### Finding the biaxial strain in the (11-20) plane that sets the volume per atom of CrAgSe2 (R3m)

The goal is a volume per atom of 20.8 Å³ for CrAgSe2 (R3m), within 0.1 Å³. We vary the biaxial strain in the (11-20) plane and calculate with PBE in GPAW 26.7.0. Calculations are available only at -3, -1.5, 0, +1.5 and +3 %.

A first run at 0 % yields 21.4 Å³. Because stretching a crystal usually gives it more volume, a result that is too high points to -1.5 %. That setting gives 21.1 Å³. A straight line through the last two points meets the target near -3.0 %. We take -3 %, the nearest setting, which gives 20.8 Å³. The result lies within the tolerance. The search ends after three runs.